Finding a crystal with a set minimum direct gap among crystals that contain silicon

The task was to find, among 12 crystals that contain silicon, one whose minimum direct gap was 0.57 eV within 0.10 eV. Candidates were calculated one at a time with PBE in VASP 6.6.1. The table below lists the mean nearest-neighbour distance of each candidate from earlier calculations.

| candidate | structure | mean nearest-neighbour distance (Å) |
|---|---|---|
| Mg4HfSiO8 | C2/m | 1.913 |
| Si2GeSnO8 | R3m | 1.651 |
| Si3As4 | P-43m | 2.427 |
| HfSi2O6 | C2/c | 1.674 |
| La2SiPbO6 | I4/m | 1.999 |
| MgSiP2 | I-42d | 2.338 |
| SrCaSi | Pnma | 3.120 |
| ZrSiO4 | Fmmm | 1.736 |
| HfSiN2O | Cm | 1.779 |
| ZrHfSi2N4O2 | P1 | 1.782 |
| Ti3Si3N8 | Pm | 1.792 |
| SiGeSnPbO8 | P2 | 1.906 |

For crystals that contain silicon, a larger mean nearest-neighbour distance had mostly come with a smaller minimum direct gap in earlier results, so the search followed that trend. The first candidate was MgSiP2, with a minimum direct gap of 1.37 eV. The value exceeded the target, so we moved to a larger mean nearest-neighbour distance and took Si3As4 (2.427 Å), which gave 0.57 eV. That matched the target of 0.57 eV, so the search stopped after two runs.